The search described below seeks the share of Ni replaced by Co at which YNi5 (P6/mmm) has a formation energy of -0.2700 eV/atom, within 0.0100 eV/atom, with every run done with PBEsol in VASP. Runs are available at 0, 20, 60, 80 and 100 % and at no other settings, which means the setting in question can only be one of these.

Starting at 100 %, the calculation gives -0.0925 eV/atom. The first run sat at one end of the available settings, and its value came out too high. That left settings on one side only, so the search moved to 60 %, which gave -0.1535 eV/atom.

The last step went in the right direction but not far enough, so the next run goes further, to 20 %, and gives -0.2685 eV/atom. Since the value is within the tolerance, the search ends at this run, having used three runs in total.